The strain along [111] under uniaxial stress giving MgAl2O4 (spinel) a maximum zone-centre phonon frequency without LO shift of 757.6 cm⁻¹ (within 0.9 cm⁻¹) is sought. Each run uses r2SCAN in the unnamed code. Runs are available only at -1.2, 0, +1.2 and +2.4 %.

First run at 0 % gives 769.6 cm⁻¹.

Above target, direction unknown from one point. Second run at +1.2 % gives 763.3 cm⁻¹.

Estimate by straight line: +2.3 %. Next run at +2.4 %: 757.4 cm⁻¹.

This is within the tolerance around the target of 757.6 cm⁻¹, so the search ends here after three runs.

Table of runs, in the sequence in which they were carried out:

```
strain (%)	max. phonon at Γ, no LO shift (cm⁻¹)
0	769.6
1.2	763.3
2.4	757.4
```